Finding the pressure that gives RbHf2GaO6 (P4/mmm) its wanted lattice parameter c

Calculations with PBEsol in CP2K tell us at which pressure the lattice parameter c of RbHf2GaO6 (P4/mmm) equals 3.9916 Å within 0.0040 Å. Only the settings 0, 2.5, 5, 7.5 and 10 GPa are available for a run, and the search stays within them.

We start at 0 GPa and obtain 4.0277 Å. So far the value is too high. We know that pressure usually shortens the lattice parameters. This points to 5 GPa as the next setting, and it yields 3.9891 Å. With this value inside the tolerance, no further run is needed. If we interpolate between the runs, we expect exactly 3.9916 Å at about 4.68 GPa.